Among 12 crystals that contain chromium, we seek a volume per atom of 23.2 Å³, allowing a deviation of 0.5 Å³. Calculations with PBE in VASP proceed one candidate at a time. Each candidate comes with a known mean atomic mass, listed here.

```
candidate,mean atomic mass (u)
Nb3CrCo2B (Fd-3m),65.63
Hf9MnCr3Mo (P6_3/mmc),136.66
DyMgCr (Pnma),79.60
SrCrGa3 (P2_1/m),69.76
ZrCrFe (Amm2),66.36
Mn3Zn2Cr3C2 (P-4m2),47.56
TbCr6Si6 (P6/mmm),49.19
DyCrSn (Pnma),111.07
Sc2CrAsP (Pnma),49.56
Pr2Cr21C6 (Fm-3m),49.86
Cr2O3 (R-3c),30.40
La2CrGa5Co2 (Ibam),79.63
```

For crystals that contain chromium, previous results indicate that mean atomic mass and volume per atom mostly rise together, so that a higher mean atomic mass points to a larger volume per atom. This serves as a guide in the search.

The first candidate is TbCr6Si6, and its volume per atom comes out as 13.4 Å³. Too low a value calls for a higher mean atomic mass. With 111.07 u, DyCrSn fits, and its calculation yields 23.1 Å³. This is the crystal the search looks for, and the search ends after two runs.